### A target electron affinity among films with (10-10) faces

Which of 11 films with (10-10) faces has an electron affinity of 4.14 eV, within 0.03 eV? We calculated the electron affinity one candidate at a time with PBE in VASP. From earlier calculations, the candidates have the following values of band gap.

| candidate | crystal structure | film | band gap (eV) |
|---|---|---|---|
| HfSiC2(10-10) | P6_3mc | 5.8 Å | 0.93 |
| ZnHgSe2(10-10) | P6_3mc | 3.7 Å | 1.06 |
| ZnSe(10-10) | wurtzite | 10.5 Å | 1.64 |
| CaMgS2(10-10) | R-3m | 6.7 Å | 1.84 |
| GaAs(10-10) | wurtzite | 10.6 Å | 0.84 |
| MgS(10-10) | P6_3mc | 3.5 Å | 1.16 |
| MgZn3O4(10-10) | – | 11 Å, Mg at the surface | 1.22 |
| Pb3Te2S(10-10) | P-3m1 | 11.7 Å | 0.42 |
| CdTe(10-10) | P3_221 | 9.3 Å | 0.63 |
| AlAuO2(10-10) | P6_3/mmc | 10.2 Å | 0.27 |
| In2AsP(10-10) | – | 8 Å, P at the surface | 0.98 |

Since films with (10-10) faces with a larger band gap have mostly shown a smaller electron affinity in earlier results, the candidates are chosen with this in mind.

A first calculation for MgZn3O4(10-10) yields an electron affinity of 3.91 eV. As this falls short of the target, we moved to HfSiC2(10-10), a crystal with a smaller band gap (0.93 eV), which gives 3.79 eV. Against the rule of thumb, HfSiC2(10-10) took the value further from the target, which shows that the band gap alone does not decide the outcome. The search went on. Since the result is too low, we chose Pb3Te2S(10-10), whose band gap is smaller at 0.42 eV, and obtained 4.14 eV. The target, 4.14 eV, is thus matched within the tolerance, and the search ends with this crystal after three runs.